Here the task is to tune the strain along [001] under uniaxial stress until the transverse strain of Zn6Al3GaO12 (Cm) is -0.735 %, within 0.070 %. The runs are done with MACE-MPA-0 in MACE. In this exercise, calculations are limited to -2, -1, +1 and +2 %.

Our first run is at -2 %. The result is 0.742 %. The current value is too high. We know that a crystal that is stretched in one direction usually shrinks across it. That points to -1 % as the next setting, and it gives 0.370 %. The linear estimate from the last two runs is about +2.0 %. Of the available settings, +2 % is nearest. It gives -0.732 %. This is within the tolerance, so the search ends here.